To find the share of Re replaced by V at which AlRe3 (Fm-3m) has a volume per atom of 13.064 Å³ (within 0.050 Å³), I did a series of LDA runs with VASP. We can run at 0, 33.3, 66.7 and 100 %, but not at anything in between or beyond those.

To begin with I did a run at 33.3 % and got 13.791 Å³.

Too high, then, though from one point there's no telling which way to go. I therefore did a second run at 100 %, which came out at 13.084 Å³.

So 100 % does the job, giving 13.084 Å³ against the target of 13.064 Å³, and it took two runs.